Adjustment of pressure toward a set density for ZrW2Mo (P2/m)

The aim was to find the pressure at which the density of ZrW2Mo (P2/m) reached 14.059 g/cm³, within 0.050 g/cm³. Calculations with PBE in GPAW were used. Runs were possible only at 0, 5, 10 and 20 GPa.

The first run, at 20 GPa, gave 14.568 g/cm³. It is known that pressure raises the density. Because the current value was too high, 5 GPa was chosen next. It gave 13.769 g/cm³. The last two results, joined by a straight line, pointed to about 10.4 GPa. The nearest setting was 10 GPa, which gave 14.050 g/cm³. That met the target of 14.059 g/cm³ within the tolerance, which closed the search.